# Locating a wanted formation energy among crystals of space group Cmcm

I ask which of 8 crystals of space group Cmcm has a formation energy of -0.16 eV/atom, within 0.02 eV/atom, and calculate the formation energy for one candidate at a time with SOGGA in VASP. Earlier calculations give the following values of volume per atom for the candidates.

\begin{tabular}{lr}
\hline
candidate & volume per atom (Å³) \\
\hline
ZrSi & 17.1 \\
NbSi & 15.0 \\
ZrGe2 & 17.5 \\
ZrPb2 & 24.3 \\
ZrSn2 & 22.1 \\
HfSi & 16.5 \\
TiSi & 14.4 \\
ZrGa2 & 17.7 \\
\hline
\end{tabular}

The choice is guided by a trend seen earlier for crystals of space group Cmcm. Where the volume per atom is larger, the formation energy is mostly higher as well.

ZrSn2 comes first and gives -0.57 eV/atom. The result stays under the target, so the next candidate should have a larger volume per atom. For ZrPb2, with 24.3 Å³, I get -0.15 eV/atom. So ZrPb2 is the answer, with -0.15 eV/atom, found in two runs.